**Searching crystals that contain germanium for a chosen maximum zone-centre phonon frequency without LO shift**

This part looks for a crystal among 10 crystals that contain germanium whose maximum zone-centre phonon frequency without LO shift is 735.57 cm⁻¹, with a tolerance of 20.00 cm⁻¹. Candidates are calculated one after the other with MACE-MPA-0, using MACE.

From previous calculations, the volume per atom is known for all of the candidates. These values are collected in the table.

| candidate | structure | volume per atom (Å³) |
|---|---|---|
| ZrHfGe2O6 | Amm2 | 14.54 |
| SrGeO3 | R32 | 13.27 |
| NiPdGe2 | Pmn2_1 | 15.15 |
| Mg4HfGeO8 | P3m1 | 11.94 |
| V2GeSnC2 | P3m1 | 15.24 |
| Mg4SiGe3N8 | P1 | 12.56 |
| Mg3Si2GeN6 | P31m | 11.53 |
| Li4Zn2SiGeO8 | Pm | 11.01 |
| GeSn2C | R3m | 22.23 |
| ScRe6Ge6 | P6/mmm | 15.99 |

Among crystals that contain germanium, the maximum zone-centre phonon frequency without LO shift has mostly been found to decrease as the volume per atom becomes larger in earlier results, so this helped decide which candidate to try next.

The search starts with Li4Zn2SiGeO8, which gives 834.05 cm⁻¹. The result lies above the target, so Mg4HfGeO8 is tried next, as its volume per atom is larger (11.94 Å³). It gives 723.93 cm⁻¹. Since this lies within the tolerance, this crystal is the one being searched for.